This search looks for the strain along [11-20] under uniaxial stress that brings the volume per atom of HfNbN2 (P-6m2) to 11.251 Å³ within 0.009 Å³. All runs use PBE in CP2K. At present, the calculations can be carried out at -1, 0, +1 and +2 % only.

The search begins at 0 %, which gives 11.196 Å³. Our value at this stage is too low, and stretching a crystal usually gives it more volume. The next setting is therefore +1 %, with a result of 11.257 Å³. Here the result falls within the tolerance around the target 11.251 Å³, and the search ends. Between the runs, an interpolation puts exactly 11.251 Å³ at about +0.90 %.